Of 11 crystals of two elements, which reaches a maximum atomic spin moment of 3.5 μB (tolerance 0.1 μB)? Each candidate is calculated in turn with PBEsol in GPAW. Structures: relaxed with PBE before these calculations.

Known density of states near the Fermi level per candidate, taken from previous calculations:

| candidate | DOS within 0.2 eV of the Fermi level (states/eV per atom) |
|---|---|
| TiCu (Pmma) | 1.278 |
| ScFe5 (P6/mmm) | 0.901 |
| CoAg (R-3m) | 1.102 |
| Mn2Au (I4/mmm) | 0.718 |
| MnAs (Pnma) | 1.147 |
| Co3Pd (Cu3Au type) | 1.154 |
| LuNi5 (P6/mmm) | 1.166 |
| MnBi (NiAs type) | 0.493 |
| FePd3 (I4/mmm) | 0.748 |
| CoAg (CsCl type) | 1.237 |
| CrSb (NiAs type) | 0.570 |

Among crystals of two elements, those with a higher density of states near the Fermi level have mostly had a smaller maximum atomic spin moment in earlier results. The choice follows this trend.

Run 1: Mn2Au. Result 3.2 μB. Since the value is below the target, CrSb follows, with its lower density of states near the Fermi level of 0.570 states/eV per atom. It gives 2.6 μB. Contrary to the expected trend, CrSb ends up further from the target. The density of states near the Fermi level does not account for everything. A lower density of states near the Fermi level should raise the result. Candidate MnBi (0.493 states/eV per atom) gives 3.5 μB. This crystal is the one sought. Search complete.